The band gap of ZnSe (wurtzite) as a function of thickness of a film with (10-10) faces

Calculations with GLLB-SC in GPAW 26.7.0 are used to find the thickness of a film with (10-10) faces at which the band gap of ZnSe (wurtzite) comes to 3.03 eV, to within 0.05 eV. Structural relaxation had been performed separately, with PBEsol, before the values reported here were computed. Calculations are available only at 3.4, 6.9, 10.3 and 13.8 Å.

At 6.9 Å, the starting point, the calculation gives 3.27 eV. This is above the target. As a single run does not show which direction to take, a second run is made at 10.3 Å. It gives 3.05 eV. This lies within the tolerance, and no further runs are required.